We want the biaxial strain in the (001) plane at which In5As4P (I-4) has a density of 5.555 g/cm³, to within 0.010 g/cm³. To find it we run r2SCAN+D3(BJ)-ATM in the unnamed plane-wave code at several settings. Calculations can be done at -2, -1, 0, +1 and +2 %, and at no other setting.

Our first setting is 0 %. It gives 5.444 g/cm³. The value so far is too low. Since stretching a crystal usually lowers its density, the next setting to try is -1 %, which gives 5.494 g/cm³. From the last two runs, a straight line predicts the target at roughly -2.2 %. The nearest setting on offer is -2 %. It yields 5.548 g/cm³. The result lies within the tolerance, and we stop the search at this point.

For reference, here are all the runs from this entry, in the order they were done.

| strain (%) | density (g/cm³) |
|---|---|
| 0 | 5.444 |
| -1 | 5.494 |
| -2 | 5.548 |